### Tuning SrMg2Sb2 (P-3m1) to a chosen isotopically pure lattice thermal conductivity at 300 K by varying the biaxial strain in the (0001) plane

This search asks which biaxial strain in the (0001) plane gives SrMg2Sb2 (P-3m1) an isotopically pure lattice thermal conductivity at 300 K of 7.03 W/(m K), within 0.02 W/(m K). The calculations are done with PET-OMat-S+D3(BJ) in UPET. Runs can be done at -2, -1, 0, +1 and +2 %, but not at any setting in between or beyond.

We start at 0 % and get 6.92 W/(m K). That is too low, and one run does not show which way to go, so a second run is made at +1 %. It gives 6.55 W/(m K). This took us further from the target, so we switch sides and run at -1 %. The result is 7.04 W/(m K). That is close enough to the target of 7.03 W/(m K), so the search ends after three runs. Between the runs, an interpolated estimate for exactly 7.03 W/(m K) is about -0.92 %.